The question here is at which pressure the Poisson's ratio of BaSe (rock salt) reaches 0.2980, within 0.0030. Calculations with PBEsol in Quantum ESPRESSO 7.5 are used to answer it. Only the settings 0, 1.5, 3 and 6 GPa were available for the runs.

At 1.5 GPa, the first run yields 0.2816. This is too low, and a single run does not show which way to go, so a second run is made at 3 GPa. It gives 0.2973. Since this result is close enough to the target of 0.2980, the search ends.